# How to find the strain along [0001] under uniaxial stress that gives Si (P6_3/mmc) a wanted minimum direct gap

Here we search for the strain along [0001] under uniaxial stress that gives Si (P6_3/mmc) a minimum direct gap of 1.107 eV, with a tolerance of 0.010 eV, by running PBEsol calculations in Quantum ESPRESSO. Runs are available at 0, +0.8, +1.6 and +2.4 % and at no other settings.

We start at 0 % and get 0.963 eV. The value from the first run, made at the end of the range, is too low. The remaining settings all lie on one side, so +0.8 % comes next. It yields 1.038 eV.

A linear estimate from the last two runs points to about +1.54 %. The nearest setting available is +1.6 %, and there the result is 1.110 eV. This is close enough: +1.6 % gives 1.110 eV, so the target of 1.107 eV is met after three runs.